For CoSi2 (fluorite), the pressure is varied until the mean nearest-neighbour distance comes within 0.0010 Å of 2.3059 Å, with each setting calculated in GPAW at the rSCAN level. The available settings are limited to 0, 2, 4 and 6 GPa, and no runs are possible at other values.

At 4 GPa, a value of 2.2909 Å is obtained in the first run. The value obtained so far is too low. Since pressure usually brings the atoms closer together, the next run is made with 2 GPa, which gives 2.2982 Å.

A straight line through the last two runs reaches the target at about -0.1 GPa. The nearest available setting, 0 GPa, is used next and gives 2.3058 Å. This result is accepted as within the tolerance, and the search is concluded.